# Finding the right biaxial strain in the (100) plane for a chosen volume per atom in ScAl3O6 (Cm)

The task is to find the biaxial strain in the (100) plane at which ScAl3O6 (Cm) has a volume per atom of 9.68 Å³, within 0.01 Å³, using CHGNet 0.3.0+D3(BJ) calculations in the chgnet package. The search is confined to -0.5, 0, +0.5 and +1 %, as these are the only settings at which runs can be made.

To begin with, a calculation at +0.5 % yields 9.74 Å³. It is well established that stretching a crystal usually gives it more volume. Given that the current value is too high, 0 % is the natural next choice, and it yields 9.68 Å³. That is within the tolerance, so the search ends after two runs.